Which of 12 crystals of space group R3m has a band gap of 2.309 eV, within 0.100 eV? The band gap is calculated with BLYP in SIESTA, one candidate at a time. For each candidate, the mean nearest-neighbour distance is already available from previous calculations.

| candidate | mean nearest-neighbour distance (Å) |
|---|---|
| ZrTiPb2O6 | 2.0892 |
| TiAl2Ag | 2.8719 |
| ScTaPd2Si2 | 2.5967 |
| MgSiN2 | 1.8161 |
| KNbO3 | 2.0929 |
| ScTaPd2Ge2 | 2.6338 |
| SrHfNi2Sb2 | 2.6575 |
| TiAl2Cu | 2.7307 |
| ScTaPd2Sn2 | 2.7316 |
| SrZrNi2Sb2 | 2.6637 |
| PbTiO3 | 2.0130 |
| K2TaNbO6 | 2.1096 |

The choice is guided by earlier results for crystals of space group R3m. In these, a larger mean nearest-neighbour distance mostly accompanies a smaller band gap.

For the first candidate, ZrTiPb2O6, the calculated band gap is 2.794 eV. This is too high, so a crystal with a larger mean nearest-neighbour distance is next: K2TaNbO6, with 2.1096 Å. It gives 2.214 eV. The result matches the target of 2.309 eV within the tolerance. This crystal is the one looked for.